To find the biaxial strain in the (110) plane at which TiNiSi (half-Heusler) has a volume per atom of 13.98 Å³ within 0.04 Å³, runs at several settings are calculated with PBE in VASP. Calculations are available only at -3.6, -2.4, -1.2 and 0 %.

The first run, at -3.6 %, gives 13.73 Å³. So far the value is too low. It is known that stretching a crystal usually gives it more volume, and this points to -1.2 % as the next setting. The calculation there gives 14.20 Å³. A linear estimate from the two latest runs gives about -2.3 %. Running at -2.4 %, the closest available setting, yields 13.97 Å³. The target is reached within the tolerance, and the search finishes here.

All the runs described above are collected in the following table, in the order they were carried out.

| strain (%) | volume per atom (Å³) |
|---|---|
| -3.6 | 13.73 |
| -1.2 | 14.20 |
| -2.4 | 13.97 |